**Target density in crystals that contain silicon**

Which of 14 crystals that contain silicon has a density of 3.971 g/cm³, within 0.300 g/cm³? We calculate the density for one candidate at a time with PET-OMat-S in UPET. Known mean atomic mass of each candidate:

| candidate | structure | mean atomic mass (u) |
|---|---|---|
| Si3Sn2 | Cm | 64.33 |
| Ni2Pt2SiGe3 | I4mm | 94.19 |
| VPd2PtSi4 | Pm | 71.40 |
| Zr2HfTiSi4 | Pm | 65.14 |
| NbVW2Si4Ge4 | Pmmm | 76.20 |
| Si2Ge3Pb | Imm2 | 80.21 |
| Y2MgSiS6 | P-6m2 | 42.26 |
| Si11Sn | C2 | 35.64 |
| FeSi2 | P4/mmm | 37.34 |
| Pt3IrSi2Ge2 | Pm | 122.36 |
| Si12Sn3C | P3m1 | 44.07 |
| Mo3Si5Ge | Cm | 55.66 |
| Ti3SiC4 | P-43m | 27.47 |
| VWSi3Ge | P4mm | 65.28 |

The search relies on a rule for crystals that contain silicon. From earlier results, those with a higher mean atomic mass mostly show a higher density.

The first candidate is VWSi3Ge. Its density comes out as 7.896 g/cm³. This is too high. So a crystal with a lower mean atomic mass is next: Si11Sn, with 35.64 u. It gives 2.759 g/cm³. A linear estimate from the last two results gives a mean atomic mass of about 42.63 u. The closest remaining candidate is Y2MgSiS6, at 42.26 u. The result is 3.045 g/cm³. Linear estimate: a mean atomic mass of about 63.69 u. Nearest remaining candidate: Si3Sn2 (64.33 u). Result: 4.119 g/cm³. This is the one that was looked for. The search stops after four runs.